The question is which biaxial strain in the (001) plane gives HfNbCN (P4/mmm) a volume per atom of 11.798 Å³, with a tolerance of 0.010 Å³. SevenNet-0 calculations in SevenNet settle it. The choice is limited to 0, +0.5, +1 and +1.5 %, since calculations are possible at these settings and at no others.

First, 0 %: the run gives 11.634 Å³.

It is known that stretching a crystal usually gives it more volume. Because the current value is too low, the next run used +0.5 % and obtained 11.717 Å³.

A linear estimate puts the target at roughly +0.99 %, so the next run is at +1 %, the closest setting. It gives 11.800 Å³.

That result is within the tolerance, and the search stops after three runs.